Our question is simple to state: what biaxial strain in the (100) plane brings the mean nearest-neighbour distance of Nb3WO8 (Cmmm) to 1.988 Å, to within 0.001 Å? Calculations with PBEsol in VASP 6.6.1 will tell us. Runs are available at -0.75, 0, +0.75 and +1.5 % and at no other settings.

Our starting point is +1.5 %, which gives 2.013 Å. It helps to recall that stretching a crystal usually moves its atoms apart. With the value too high, this points us toward 0 %, which gives 1.998 Å. From a linear estimate through the last two runs we get about -1.00 %, so we run at the nearest available setting, -0.75 %. It gives 1.988 Å. We are now close enough to the target of 1.988 Å, and the search is complete after three runs.